**Pressure as a control parameter for the Young's modulus of KCl (rock salt)**

The pressure at which the Young's modulus of KCl (rock salt) reaches 25.06 GPa, within 0.60 GPa, was determined from PET-OMAD-S calculations performed with UPET. The available settings are restricted to 0, 2, 4 and 8 GPa.

At 8 GPa, a value of 36.84 GPa was obtained. The first run sat at the edge of the available settings and exceeded the target. The search therefore moved inward to 4 GPa, where the result was 32.91 GPa. The direction of the last step was correct, but a larger change was needed. At 2 GPa, a value of 29.89 GPa was found. A linear estimate from the previous two runs suggests -1.2 GPa. Accordingly, 0 GPa was chosen as the nearest available setting, yielding 24.86 GPa. With this value, the target is reproduced within the tolerance, and the search was terminated.